Goal: find, among 13 crystals of four elements, a crystal whose effective hole mass is within 0.1 mₑ of 1.6 mₑ. The effective hole mass of each candidate is calculated separately with PBEsol in GPAW. Earlier calculations give the band gap of each candidate, listed below.

```
candidate    structure  band gap (eV)
Ti2GeSnO8         Cmm2            1.6
TiSiN2O             Cc            2.5
Rb2YAgCl6        Fm-3m            3.5
NiWPb2O6         Fm-3m            1.0
Al2Ga2Se5S          Cm            0.7
AlInTl2Se4       I-42m            0.4
Cs2LiBiBr6      P4/mmm            0.6
BaCdAsF         P4/nmm            0.9
LaMg2SbO6          R-3            3.5
Cs2SnPbBr6       Fm-3m            0.8
Li2GePbSe4         I-4            0.6
HfGeSn2P4           Cm            0.4
Zr4Co4Sb3As      P-43m            1.1
```

Among crystals of four elements, a larger band gap has mostly gone with a larger effective hole mass in earlier results, and the search uses this as a guide.

1. The search begins with Li2GePbSe4, which gives 0.8 mₑ.
2. That is too low, so a crystal with a larger band gap comes next: Ti2GeSnO8, with a band gap of 1.6 eV. It gives 1.6 mₑ.

This crystal meets the target of 1.6 mₑ, and the search stops here.